Target mean nearest-neighbour distance search across crystals that contain vanadium

This search covers 13 crystals that contain vanadium. The aim is a mean nearest-neighbour distance of 2.462 Å, within 0.020 Å, calculated with r2SCAN in VASP, one crystal after another. The mean atomic mass is already known for every candidate:

| candidate | mean atomic mass (u) |
|---|---|
| Ti2NbVO8 (Cmm2) | 31 |
| V2N (CdI2 type) | 39 |
| TaNbVC3 (P-3m1) | 60 |
| Hf2NbVN4 (Pmm2) | 70 |
| VSn3O8 (Immm) | 45 |
| TaVNi6 (Pmm2) | 73 |
| TaVMoC2 (R3m) | 70 |
| ZrTi2VC4 (C2/m) | 36 |
| CaV2O6 (C2/m) | 26 |
| TiVC (P3m1) | 37 |
| ZrTiV2Si4 (Pm) | 44 |
| VMoN2 (Pmma) | 44 |
| NbV3N5 (Cm) | 35 |

Among crystals that contain vanadium, a higher mean atomic mass mostly goes with a larger mean nearest-neighbour distance, according to earlier results. The search uses this to pick candidates. We start with TaNbVC3 and get 2.175 Å. Too low. We pick TaVNi6 with a higher mean atomic mass of 73 u and obtain 2.460 Å. That settles it. This crystal is the one sought, found after two runs.